## Minimum direct gap screening of crystals that contain aluminium against a target value

The aim is to find which of 11 crystals that contain aluminium has a minimum direct gap of 2.6 eV, to within 0.1 eV. The minimum direct gap is calculated for one candidate at a time with HSE06 in VASP 6.6.1. Note on method: the structures were relaxed with r2SCAN ahead of, and independently of, the calculations reported here. The candidates, with their previously known mean atomic masses, are these:

```
candidate	structure	mean atomic mass (u)
Al2GaPN2	Cm	30.45
AlGa3TlAs5	R3m	81.51
HfAlIrRu	F-43m	124.69
GaAlP2	Pmn2_1	39.66
LaTiAlPbO6	P4_2/mmc	51.70
AlGaIn8As10	Cm	88.22
AlIn7Sb2P6	Pm	78.76
Sc2AlGa3N6	P2/m	34.18
Al5SbAs2P2	Imm2	46.85
Al2GaAsP2	I-4m2	43.43
LaSc2AlO6	Pmn2_1	35.18
```

For crystals that contain aluminium, previous results indicate that the minimum direct gap is mostly smaller where the mean atomic mass is higher, and the search makes use of this.

The search starts with GaAlP2, which gives 2.3 eV. This is too low, so a crystal with a lower mean atomic mass comes next: Sc2AlGa3N6, whose mean atomic mass is 34.18 u. It gives 2.6 eV. This meets the target of 2.6 eV to within tolerance, and the search among the crystals ends.